## Finding the biaxial strain in the (111) plane that gives SiC2N4 (Pn-3m) a target median optical transition energy

Using HSE06 in VASP, we looked for the biaxial strain in the (111) plane at which the median optical transition energy of SiC2N4 (Pn-3m) equals 8.041 eV to within 0.005 eV. The settings open to us are 0, +1.2, +2.4 and +3.6 %, and no runs are possible in between.

The search begins at 0 %, where the value is 7.950 eV.

Since the extreme setting we began with gave a value that was too low, the search could only proceed in one direction. Running +1.2 % next gave 7.964 eV.

The change was in the right direction but not large enough, so the next run at +2.4 % goes further and gives 8.039 eV.

This lies within the tolerance of the target, so the search ends here, after three runs.